**Screening crystals that contain arsenic for a target effective electron mass**

One at a time, candidates from 13 crystals that contain arsenic are calculated with PBE in GPAW, until one shows an effective electron mass of 0.066 mₑ within 0.010 mₑ. Earlier calculations provide the minimum direct gap for all candidates, shown in the table.

| candidate | minimum direct gap (eV) |
|---|---|
| K2Ca2AsP (P4mm) | 1.6 |
| Al4SbAs2P (P3m1) | 0.5 |
| RuOsAs4 (P2/m) | 0.8 |
| AlGa2As3 (Cm) | 0.5 |
| B3As3N8 (Pm) | 1.0 |
| PbSbAsO6 (P312) | 2.4 |
| Li4Zn4AsP3 (P-43m) | 1.1 |
| ScAlAs2 (P3m1) | 1.7 |
| Al2GaSbAs2 (I-4m2) | 0.8 |
| Al2GaAsP2 (Cm) | 1.6 |
| AlAuAsCl (R3m) | 0.9 |
| AlGa3AsP3 (Cm) | 1.3 |
| AlIn4AsP4 (Cm) | 0.6 |

Among crystals that contain arsenic, a larger minimum direct gap has mostly gone with a larger effective electron mass in earlier results, and the search uses this as a guide.

For the first candidate, B3As3N8, the result is 0.394 mₑ.

Since the value is too high, the search turns to a smaller minimum direct gap, choosing AlGa2As3 (0.5 eV). It gives 0.037 mₑ.

To bring the value up, a crystal with a larger minimum direct gap is chosen: RuOsAs4, at 0.8 eV. It gives 0.341 mₑ.

Too high, so AlIn4AsP4 is tried next, with a smaller minimum direct gap of 0.6 eV. Its result is 0.057 mₑ.

That matches the target of 0.066 mₑ, and the search stops with this crystal.